Target: a volume per atom of 10.50 Å³ (tolerance 0.01 Å³) for Ga2O3 (C2/m), to be reached by adjusting the strain along [010] under uniaxial stress. Method LDA, code CP2K 2026.2. Only the settings 0, +1.2, +2.4 and +3.6 % are available for runs.

The first run, at 0 %, gives 10.39 Å³. Stretching a crystal usually gives it more volume. With the value too low, +2.4 % is the next setting, and it yields 10.50 Å³. This matches the target within tolerance. Two runs in total.